A crystal with a band gap of 2.9 eV, within a tolerance of 0.2 eV, is sought among 16 crystals of space group Cm. Calculations are performed one crystal at a time, with LAK in VASP 6.6.1. These calculations start from structures relaxed with a different method, PBEsol.

For guidance, the mean atomic mass of every candidate, known in advance, is tabulated below.

| candidate | mean atomic mass (u) |
|---|---|
| K4AgAuBiSb | 99.0 |
| Al4BiSb3 | 85.3 |
| Ga4AsN3 | 49.5 |
| Al2B2SbAs3 | 52.8 |
| Mg6BiSb3 | 72.0 |
| Al3GaBi2SbP | 90.2 |
| NiRh2Te4 | 110.7 |
| Sc2SiGeO7 | 27.5 |
| Si2Ge | 42.9 |
| Si9Ge | 32.5 |
| GeB12C2 | 15.1 |
| PtGe4Te3Se2 | 102.6 |
| BaTaNb2O6 | 60.0 |
| Al2AsP | 40.0 |
| Cd3HgTe2S2 | 107.1 |
| Sc2AlGaO6 | 28.3 |

For crystals of space group Cm, earlier results indicate that the band gap is mostly smaller where the mean atomic mass is higher. The candidates are chosen on this basis. PtGe4Te3Se2 was calculated first and yielded 0.0 eV. Being below the target, the result points to a lower mean atomic mass. For Ga4AsN3 (mean atomic mass 49.5 u), the calculation gave 0.0 eV. To bring the value up, the next pick had a lower mean atomic mass. It was GeB12C2, whose mean atomic mass was 15.1 u, and the result was 2.8 eV. The result lies within the tolerance, and the crystal is taken as the one that was looked for.